The biaxial strain in the (10-10) plane at which the strain normal to the plane of ZnS (P6_3mc) attains -1.1 %, within 0.2 %, was located by means of PBE calculations in VASP 6.6.1. Runs are available at -3, -1.5, +1.5 and +3 % and at no other settings.

At +3 %, the initial run gave a value of -2.2 %. The next setting, -1.5 %, was selected on physical grounds: the value so far was too low, and a crystal that is stretched in a plane usually gets thinner across it. This run gave 1.2 %. A straight line through the last two points reaches the target at about +1.5 %. The nearest available setting is +1.5 %, which gave -1.2 %. With this value inside the tolerance, the search was concluded.